### Finding the strain along [111] under uniaxial stress that gives LiMgSn (half-Heusler) a target volume per atom

A volume per atom of 21.88 Å³, within 0.02 Å³, is targeted for LiMgSn (half-Heusler) by varying the strain along [111] under uniaxial stress. All runs were made in VASP 6.6.1 with SCAN. Only a fixed set of settings can be used for the runs, namely 0, +1, +2 and +3 %.

Starting at 0 %, the result is 21.64 Å³. The value so far is too low. Since stretching a crystal usually gives it more volume, the next run uses +2 %, which gives 21.83 Å³.

Moving in the same direction, a run at +3 % was made, since the last step did not go far enough. It yields 21.91 Å³. The search ends without a match. The settings +2 % and +3 % are neighbours and bracket the target of 21.88 Å³, yet both results lie outside the tolerance. +3 % comes closest, giving 21.91 Å³, and linear interpolation places the target at about +2.6 %.